In this search, the setting that changes is the biaxial strain in the (001) plane, and the goal is a density of 7.75 g/cm³ for LaTiAlPbO6 (P4_2/mmc), within 0.01 g/cm³. All runs use PET-MAD-S 1.6 in UPET 0.3.1. The calculations can only be carried out at a fixed set of settings, namely -3, -2, -1 and 0 %.

A first calculation at −1 % yields 7.57 g/cm³. With the current result too low, physics offers a clear hint: stretching a crystal usually lowers its density. Following that hint, the search moves to −2 %, which gives 7.66 g/cm³.

A straight line through the last two runs reaches the target at about −3.0 %. The nearest available setting is −3 %, which gives 7.75 g/cm³. With this, the target of 7.75 g/cm³ is met within the tolerance, and no further runs are needed.